We look for the share of P replaced by As that gives In4SbP3 (P-43m) a transverse speed of sound of 2.22 km/s, within 0.01 km/s. Each run is a PBEsol calculation in VASP 6.6.1. Runs were possible at a fixed set of settings only. These were 0, 33.3, 66.7 and 100 %.

At 66.7 %, the calculation gives 2.14 km/s.
That is too low. One run does not show which way to go, so we try 33.3 %. It gives 2.21 km/s.
That is within the tolerance, and the search ends.